Pressure as a means of setting the mean nearest-neighbour distance of CuPd (CsCl type)

Using VASP with MS-B86bl, we determine the pressure at which the mean nearest-neighbour distance of CuPd (CsCl type) comes to 2.5269 Å, allowing a tolerance of 0.0030 Å. Runs are limited to 0, 4, 8, 12 and 16 GPa, and no intermediate settings are available.

We begin at 16 GPa, which gives 2.5117 Å. Physically, pressure usually brings the atoms closer together. As the value so far is too low, the next run was made with 12 GPa, which yields 2.5252 Å. This lies within the tolerance, and the search is complete after two runs in total.